For WMoS4 (P-6m2), the biaxial strain in the (0001) plane giving a strain normal to the plane of 0.20 % within 0.04 % is located by calculations with PET-OMat-S+D3(BJ) in UPET 0.3.1. Runs can be performed at -1, -0.5, +0.5 and +1 %, and at no other setting.

The first run, at +0.5 %, gives -0.19 %.

It is known that a crystal that is stretched in a plane usually gets thinner across it. As the value was too low, the search moved to -1 %, and the result was 0.40 %.

From a straight line through the two latest runs, the target lies at about -0.49 %. The nearest setting available is -0.5 %. It gives 0.20 %.

The deviation from the target is within the tolerance. The search therefore ends.

For reference, the runs are tabulated below in the order in which they were made.

| strain (%) | normal strain (%) |
|---|---|
| 0.5 | -0.19 |
| -1 | 0.40 |
| -0.5 | 0.20 |